Among 13 crystals of space group P6_3mc, the question is which has a Debye temperature of 361 K, within 20 K. To answer it, candidates are calculated in turn with SevenNet-l3i5+D3(BJ) in SevenNet 0.13.0.

Earlier calculations give the volume per atom for every candidate, as listed below.

```
candidate,volume per atom (Å³)
Ga2InSb3,30.54
Ga2InN3,12.88
ZnS,19.51
SiC,10.27
Ga2InAs3,24.81
HgS,26.06
MgHgSe2,27.82
CdS,25.26
TiSiC2,11.69
Ga2InP3,21.91
ZnHgSe2,26.02
MgS,22.32
HgCdSe2,29.23
```

Within crystals of space group P6_3mc, the Debye temperature has mostly been lower where the volume per atom is larger, according to earlier results. This rule, limited to crystals of space group P6_3mc, steers the choice of candidates.

We begin with HgCdSe2. Its Debye temperature comes out as 141 K. The value is too low. A smaller volume per atom should help, so MgS (22.32 Å³) is next. Its result is 354 K. This crystal meets the target of 361 K, and the search stops after two runs.